For Hf3TiS8 (single layer), the biaxial strain in its plane is varied until the ionisation energy is within 0.02 eV of 6.30 eV. The runs use PBEsol in the unnamed code. The available settings are limited to -2, -1, 0, +1 and +2 %.

Starting at 0 %, the result is 6.14 eV. Since the result is too low and the direction of change is unknown from one point, a run at -1 % is added. It yields 6.04 eV. A linear estimate based on the last two runs gives roughly +1.6 %. The next run uses +2 %, nearest to that, and yields 6.30 eV. The result lies close enough to the target of 6.30 eV, so no further run is needed.